Which of 11 sheets that contain arsenic has an ionisation energy of 5.09 eV, within 0.06 eV, is examined here with r2SCAN+D3(BJ) in VASP, the ionisation energy being calculated for one candidate at a time.

The following table lists the candidates together with their mean nearest-neighbour distance, taken from earlier calculations.

\begin{tabular}{lrr}
\hline
candidate & form & mean nearest-neighbour distance (Å) \\
\hline
GeAsSe & single layer & 2.390 \\
As2O3 & single layer & 1.782 \\
AsPTe3 & single layer & 2.639 \\
SbAsO4 & single layer & 1.745 \\
As2S3 & single layer & 2.264 \\
GeAs & 2 layers & 2.442 \\
B2AsN & single layer & 1.593 \\
BAs & single layer & 1.943 \\
As2Se3 & single layer & 2.470 \\
As2Te3 & single layer & 2.698 \\
TiZnAs2S8 & 2 layers & 2.197 \\
\hline
\end{tabular}

Among sheets that contain arsenic, a larger mean nearest-neighbour distance has been found in earlier results to go mostly with a lower ionisation energy, and the selection was guided accordingly.

The first candidate is SbAsO4, for which an ionisation energy of 6.98 eV is obtained. To lower the result, a crystal with a larger mean nearest-neighbour distance is selected: As2Te3 (2.698 Å). Its calculation yields 4.82 eV. A straight-line estimate through the latest two results gives a mean nearest-neighbour distance of about 2.579 Å. Of the candidates not yet calculated, AsPTe3 lies nearest, at 2.639 Å, and yields 4.61 eV. Against the expected trend, AsPTe3 gives a value further from the target. Evidently the mean nearest-neighbour distance is not the sole factor, and further candidates are examined. To raise the result, a crystal with a smaller mean nearest-neighbour distance is selected: GeAs (2.442 Å). Its calculation yields 5.08 eV. The target of 5.09 eV is reached within the tolerance, and the search was completed after four runs with this crystal.